The question for GeSn2Se6 (single layer) is which biaxial strain in its plane puts its band gap at 0.563 eV, allowing 0.007 eV either way. We find out with PBE calculations in CP2K. The settings available for the runs were 0, +1.5, +3 and +6 %, and no others.

We start at +3 %, which gives 0.604 eV.

The value is above the target. With only one run we cannot tell which direction helps, so we try +1.5 % as well, which gives 0.560 eV.

With this result inside the tolerance, we can stop the search.

From interpolation between the runs, exactly 0.563 eV corresponds to roughly +1.60 %.